Using HSE06+D3 in VASP 6.6.1, we calculate the maximum zone-centre phonon frequency without LO shift of candidates from a set of 12 crystals of two elements, one at a time, until one lies within 90 cm⁻¹ of 2485 cm⁻¹. For each candidate, the volume per atom is known from previous calculations:

```json
[
  {"candidate": "MoS2 (P6_3/mmc)", "volume per atom (Å³)": 17.637},
  {"candidate": "AlS (P6_3/mmc)", "volume per atom (Å³)": 22.053},
  {"candidate": "HgF (I4/mmm)", "volume per atom (Å³)": 19.221},
  {"candidate": "SiS2 (CdI2 type)", "volume per atom (Å³)": 18.291},
  {"candidate": "GaSe (P6_3/mmc)", "volume per atom (Å³)": 25.030},
  {"candidate": "MoS2 (R3m)", "volume per atom (Å³)": 17.637},
  {"candidate": "CO2 (R-3c)", "volume per atom (Å³)": 15.177},
  {"candidate": "SO2 (Aea2)", "volume per atom (Å³)": 18.990},
  {"candidate": "MoSe2 (P6_3/mmc)", "volume per atom (Å³)": 20.110},
  {"candidate": "CS2 (P4_2/mnm)", "volume per atom (Å³)": 30.910},
  {"candidate": "CO2 (Pa-3)", "volume per atom (Å³)": 15.250},
  {"candidate": "Sb2Se3 (Pnma)", "volume per atom (Å³)": 27.594}
]
```

We can use a trend from earlier results here. For crystals of two elements, those with a larger volume per atom mostly have a lower maximum zone-centre phonon frequency without LO shift.

First we calculate MoS2 (P6_3/mmc) and get 498 cm⁻¹. That is too low, so we move to a crystal with a smaller volume per atom: CO2 (R-3c), at 15.177 Å³. It gives 2469 cm⁻¹. This crystal meets the target of 2485 cm⁻¹ within the tolerance, so we stop after two runs.